Finding a target elastic constant C13 within crystals that contain boron

I look among 13 crystals that contain boron for one with an elastic constant C13 of 106 GPa within 4 GPa, calculating each candidate in turn with PET-OMat-S in UPET.

I list below the formation energy of each candidate, as known from earlier calculations.

```
candidate   structure  formation energy (eV/atom)
Al4GaB7N12       P3m1                     −0.9092
Hf6SiSnB          P-6                     −0.4643
Ga5B2N7           R3m                     −0.4222
NbGe2B            R3m                      0.1939
CrFe4SiB2      I4/mcm                     −0.3264
CoNiB2         P4/mmm                      0.0130
Ga2InB3N6        P3m1                     −0.2303
In2BSb2As       I-4m2                      0.1818
LiAgB2C2        P-3m1                     −0.0221
In3BSbP3         P3m1                      0.2116
Al2In3BN6        P31m                     −0.3528
B2AsN            P3m1                      0.1615
B3BiSbAs         P3m1                      0.4946
```

For crystals that contain boron, a higher formation energy has mostly gone with a lower elastic constant C13 in earlier results, and this guided my choice. CoNiB2 comes first, and its elastic constant C13 is 264 GPa. That is too high, so I take a crystal with a higher formation energy next: B3BiSbAs, with 0.4946 eV/atom. It gives 39 GPa. Drawing a straight line through the last two results, I expect the target at a formation energy of about 0.3512 eV/atom. In3BSbP3, with 0.2116 eV/atom, is nearest and gives 43 GPa. Since the value is below the target, I choose B2AsN, whose formation energy is lower at 0.1615 eV/atom. Its result is 90 GPa. I am ending the search without a match. From the results so far and the rule that guided the search, the crystal I want should have a formation energy between 0.0130 eV/atom and 0.1615 eV/atom, but none of the untried candidates falls in that range. The closest result was that of B2AsN, at 90 GPa.